Which pressure brings the lattice parameter a of BeSe (zinc blende) to 5.1331 Å? We accept results within 0.0200 Å. Each run is done with VASP at the r2SCAN level. Runs can be done at 0, 4, 8 and 12 GPa and nowhere else. Any answer has to come from one of these settings.

Starting point: 8 GPa. This gives 5.0224 Å. The search stands at a value that is too low. It is known that pressure usually shortens the lattice parameters. Following that, the next setting is 0 GPa. It gives 5.1667 Å.

The results at 0 GPa and 8 GPa bracket the target. We try 4 GPa, which lies in between. The result is 5.0885 Å. No setting reaches the target of 5.1331 Å. The results for 0 GPa and 4 GPa lie on either side of it. Neither is within the tolerance. The closest is 0 GPa, with 5.1667 Å. A straight line between the two results reaches the target at about 1.7 GPa.